The aim is to identify, among 10 crystals that contain oxygen, a crystal whose bulk modulus is 76 GPa within 2 GPa. Candidates are calculated sequentially with PET-OMat-S+D3(BJ), using UPET 0.3.1.

The candidates and their volume per atom, known from earlier calculations, are as follows.

```
candidate,volume per atom (Å³)
SiO2 (CdI2 type),9.3
LuTaO4 (R-3m),10.9
MgVO3 (Cmcm),14.2
Li2WSnO6 (R3),10.6
Li2TiWO6 (R3),10.1
Ba4Sb2O (I4/mmm),36.1
LaLuO3 (P-6m2),19.7
ZnO (wurtzite),12.1
MgO (wurtzite),11.9
TiWO5 (C2),11.4
```

Earlier results show that for crystals that contain oxygen the bulk modulus is mostly lower when the volume per atom is larger. The choice of candidates follows this trend.

The first calculation, for Li2TiWO6, gives 128 GPa.

This is above the target, so a crystal with a larger volume per atom is taken next: LaLuO3, with a volume per atom of 19.7 Å³. It gives 108 GPa.

A linear estimate from the last two results puts the target near a volume per atom of 35.1 Å³. The nearest remaining candidate is Ba4Sb2O (36.1 Å³), which yields 37 GPa.

With a target of 76 GPa, the search yields no match after three runs. The results and the guiding rule indicate a volume per atom between 19.7 Å³ and 36.1 Å³ for the wanted crystal, but the untried candidates all lie outside this interval. The result nearest to it was that of LaLuO3, 108 GPa.